At which biaxial strain in the (001) plane does the volume per atom of ZrO2 (P4_2/mnm) reach 12.775 Å³, within 0.020 Å³? I answer this question with PET-OMat-S+D3(BJ) calculations in UPET. I can only run the calculation at the following settings: -2.25, -1.5, -0.75 and 0 %.

The first run, at 0 %, gives 12.890 Å³. My result is too high at this point. Since stretching a crystal usually gives it more volume, the next setting should be -1.5 %. It gives 12.636 Å³.

The linear estimate from the last two runs puts the target at about -0.68 %. The nearest setting I can use is -0.75 %, and there I get 12.762 Å³. That meets the tolerance, and the search is complete.